# Target maximum zone-centre phonon frequency without LO shift in crystals that contain selenium

This search looks for a maximum zone-centre phonon frequency without LO shift of 523 cm⁻¹, within 7 cm⁻¹, among 9 crystals that contain selenium. Each candidate is calculated in turn, using PET-MAD-S 1.6+D3(BJ) in UPET 0.3.1. For each candidate, the volume per atom is known from earlier calculations. The table shows these values.

| candidate | structure | volume per atom (Å³) |
|---|---|---|
| TiSnSe4 | P3m1 | 24.3 |
| Mg2HgTe2Se | Imm2 | 31.4 |
| Sr2SeCl2 | Ibam | 34.4 |
| Ga8Se7S | P3m1 | 24.0 |
| GaCu2BSe4 | I-4 | 19.0 |
| InSe | P6_3/mmc | 29.4 |
| AlBiTeSe2 | R3m | 26.8 |
| TiSn3Se4S4 | P3m1 | 23.5 |
| Al2Se2BrCl | Pmm2 | 22.5 |

For crystals that contain selenium, earlier results link the two properties. Those with a larger volume per atom mostly have a lower maximum zone-centre phonon frequency without LO shift. The next candidate is chosen on this basis.

First candidate: Ga8Se7S. Result: 329 cm⁻¹. This is too low. So a crystal with a smaller volume per atom is next: GaCu2BSe4, with 19.0 Å³. It gives 521 cm⁻¹. This crystal is the match. The search took two runs.